The aim was to find which of 15 crystals that contain beryllium has a density of 4.39 g/cm³, within 0.10 g/cm³. Candidates were calculated one after another using PBE in VASP 6.6.1.

Each candidate is listed below with its known mean atomic mass.

```
candidate,structure,mean atomic mass (u)
Be5Te,P31m,28.8
Zn3BeTe4,P-4m2,89.4
BeCd3S2,P6/mmm,68.4
Y2Be2N,Immm,42.0
Be2H3,P1,4.2
BeB3N3,P6mm,11.9
Be2C3,Pm-3m,10.8
Be4TeSe3,Pmn2_1,50.1
Be2CdSe,P-6m2,52.4
Be2Ge,antifluorite,30.2
Mg3Be,I4/mmm,20.5
Be3Te2Se,P6_3mc,60.2
ZnBe2Te5,P3m1,90.2
DyBe,P4mm,85.8
Be3PdP3,Pm-3m,32.3
```

Earlier results for crystals that contain beryllium show that those with a higher mean atomic mass mostly have a higher density. This trend guides the choice of candidates.

Mg3Be was calculated first and gave a density of 1.81 g/cm³. Since the value was below the target, we chose a crystal with a higher mean atomic mass. The choice was BeCd3S2, at 68.4 u, which gave 4.45 g/cm³. It is therefore the crystal that was looked for. The search required two runs.